To find the thickness of a film with (100) faces at which FeSeS (Pmn2_1) has a mean nearest-neighbour distance of 2.1919 Å within 0.0010 Å, runs at several settings are calculated with MACE-MPA-0 in MACE. Calculations are available only at 3.5, 5.2, 6.9 and 8.6 Å.

At 3.5 Å, the first calculation gives 2.1726 Å.

At the first setting, which lies at the edge of the range, the value was too low. The search continues on the only side left, with 6.9 Å, and the result is 2.1919 Å. The result is within the tolerance, and with that the search is complete after two runs.